The question was which of these 12 crystals that contain lead has a band gap of 1.985 eV, give or take 0.100 eV. I ran the candidates one by one with evGW@r2SCAN in VASP. The structures were relaxed with r2SCAN before these calculations.

The mean atomic mass is already known for every candidate. Here it is:

| candidate | mean atomic mass (u) |
|---|---|
| PbS (rock salt) | 120 |
| TaAlPb2O6 (P4/mmm) | 72 |
| Pb2SeS (R-3m) | 131 |
| Hg3PbS4 (P-43m) | 117 |
| Pb3Te2Se (I4/mmm) | 159 |
| ZrSnPb2O6 (P4/mmm) | 72 |
| ZnPbSe2 (Pmn2_1) | 108 |
| PbCl2 (Pnma) | 93 |
| HfSnPb2O6 (P4/mmm) | 81 |
| HgPb3S4 (P-43m) | 119 |
| PbSe (rock salt) | 143 |
| Sn2PbTe3 (P-3m1) | 138 |

Earlier results for crystals that contain lead show that those with a higher mean atomic mass mostly have a smaller band gap. I used that to pick the next candidate.

1. The first run was for PbCl2. It gave a band gap of 5.805 eV.
2. The result was above the target. So I went to a higher mean atomic mass and chose PbSe (143 u). That gave 0.807 eV.
3. A straight line through the last two results puts the target at a mean atomic mass of about 131 u. Of those left, Pb2SeS comes nearest, at 131 u. It gave 0.872 eV.
4. That falls short. A crystal with a lower mean atomic mass should help, so I ran ZnPbSe2, whose mean atomic mass is 108 u. It gave 1.966 eV.

That matches 1.985 eV within the tolerance. This is the one. It took four runs.